Screening crystals that contain indium by formation energy

For 12 crystals that contain indium, PBE+U calculations in VASP 6.6.1 determine the formation energy one crystal at a time until one matches −2.16 eV/atom within 0.03 eV/atom. The following table gives the known mean atomic mass for all candidates.

```
candidate,structure,mean atomic mass (u)
Li2MnInF7,Imma,28.78
InNiF4,Pbcn,41.58
ScV2InO8,P-3m1,32.47
GdInSe2O,P4/nmm,89.20
VInSi2O6,C2/c,31.79
Sr3InCoO6,R-3c,48.42
Rb2InFeO4,P2_1/m,50.70
V2MnIn3O9,Ama2,43.02
Sc2V3InO9,P6_3cm,33.44
RbIn2CoF10,Pmma,40.29
InNiF5,Cmcm,38.36
MnIn2O4,spinel,49.80
```

Earlier results for crystals that contain indium show that those with a higher mean atomic mass mostly have a higher formation energy. This guides the choice among the candidates.

The search begins with Sc2V3InO9, which gives −2.81 eV/atom. The result falls short of the target. We pick Rb2InFeO4, with a higher mean atomic mass of 50.70 u, and obtain −1.76 eV/atom. A linear estimate from the last two results places the target near a mean atomic mass of 44.12 u. The closest remaining candidate is V2MnIn3O9, at 43.02 u, which yields −2.15 eV/atom. This is the crystal the search looks for, so the search stops.